Searching crystals that contain oxygen for a target onset of strong absorption

The target is an onset of strong absorption of 3.067 eV, within 0.200 eV. There are 12 crystals that contain oxygen to choose from. Candidates are calculated one by one, using PBEsol in VASP 6.6.1. For each candidate, the band gap has already been calculated. The values are collected below.

```
candidate         structure  band gap (eV)
BaSrSb2O6                Cm           0.80
Ba3PdO4              I4/mmm           2.10
SrSiO3     cubic perovskite           2.87
Mg4ZnCdO6             P-3m1           2.19
Mg4ZnHgO6             P-3m1           1.17
TiGeO3     cubic perovskite           2.02
Ti3Bi4O12            I4/mmm           1.66
SiSn6O8               F-43m           1.29
TaNbAl2O8                P2           3.31
Be4SO3                 Imma           3.85
TaNbIn2O8                P2           3.35
VAgO3                   R-3           1.30
```

For crystals that contain oxygen, earlier results link two properties. When the band gap is larger, the onset of strong absorption is mostly higher. The search follows this trend. The first calculation is for SiSn6O8. It gives an onset of strong absorption of 2.743 eV. That is too low. So the next crystal should have a larger band gap. The choice is VAgO3, with a band gap of 1.30 eV. It gives 1.665 eV. The result for VAgO3 moved away from the target. This goes against the rule of thumb. So the band gap is not all that counts. The search goes on. To raise the value, we try Mg4ZnCdO6, with a band gap of 2.19 eV, which is larger. It returns 3.703 eV. Use a straight line through the two latest results. It suggests a band gap of about 1.91 eV. The nearest candidate left is TiGeO3, at 2.02 eV. It gives 2.726 eV. The value falls short. So the search moves to a larger band gap. Next is Ba3PdO4, with 2.10 eV. It yields 3.178 eV. This crystal meets the target of 3.067 eV. The search is complete.